The aim is to determine at which share of Ge replaced by Li the lattice parameter c of Ge (P6_3/mmc) reaches 14.66 Å, within 0.06 Å. This is addressed with calculations at the rev-vdW-DF2 level in CP2K. Calculations are available only at 0, 1.39, 3.12 and 12.5 %.

The first run, at 0 %, gives 13.37 Å. A value that is too low at the very edge of the range leaves only one direction open. Accordingly, 1.39 % is tried next, with a result of 13.45 Å. The direction of the last step was correct, but its size was not sufficient. A run further on, at 12.5 %, yields 14.65 Å. This is within the tolerance of the target, and the search ends here.